# Finding the pressure at which Sn3PbTe4 (Pm-3m) reaches a target minimum direct gap

To answer at which pressure the minimum direct gap of Sn3PbTe4 (Pm-3m) reaches 2.252 eV within 0.020 eV, runs with M08-HX in VASP are carried out. Prior to the calculations reported here, each structure was relaxed with r2SCAN. Only the settings 0, 1.5, 3 and 6 GPa were available for the runs.

At 0 GPa, the first run yields 2.732 eV. A value that is too high at an end of the range leaves just one direction to go. So the search moves to 1.5 GPa. This run gives 2.603 eV. According to a linear estimate from the last two runs, the target lies near 5.6 GPa. The closest available setting, 6 GPa, gives 2.249 eV. Here the tolerance is met, and the search stops after three runs in total.

In the table below, the runs described above appear in the order in which they were carried out.

| pressure (GPa) | minimum direct gap (eV) |
|---|---|
| 0 | 2.732 |
| 1.5 | 2.603 |
| 6 | 2.249 |